Finding the strain along [010] under uniaxial stress that gives ScHfGa2Mo2 (Amm2) the wanted volume per atom

Question: at which strain along [010] under uniaxial stress does ScHfGa2Mo2 (Amm2) reach a volume per atom of 16.97 Å³, to within 0.02 Å³? The answer comes from PBEsol calculations run in GPAW 26.7.0. Runs exist for -3, -1.5, 0, +1.5 and +3 % and for no other settings.

The search begins at 0 %, with a result of 17.13 Å³. The value so far is too high. Since stretching a crystal usually gives it more volume, the next setting to try is -1.5 %, which gives 17.03 Å³. From the last two runs, a linear estimate gives roughly -2.4 %. The next run is at -3 %, the nearest available, and gives 16.94 Å³. Between the neighbouring settings -3 % and -1.5 % the result passes the target of 16.97 Å³, but both miss it by more than the tolerance. So no setting fits. The closest one is -3 %, with 16.94 Å³, and a straight line between the two results crosses the target at about -2.5 %.